At what share of Zn replaced by Cd is the lattice parameter c of ZnS (wurtzite) equal to 6.63 Å, within 0.03 Å? PBEsol calculations in VASP give the answer. The available settings are 0, 33.3, 66.7, 83.3 and 100 %, and no others can be run.

At 0 % the result is 6.21 Å. Starting at the extreme setting left a value that is too low. Every remaining setting lies on one side. The next run uses 66.7 % and gives 6.53 Å. A linear estimate from the last two runs puts the target near 88 %. The closest setting, 83.3 %, gives 6.64 Å. The result lies within the tolerance, so no further run is needed.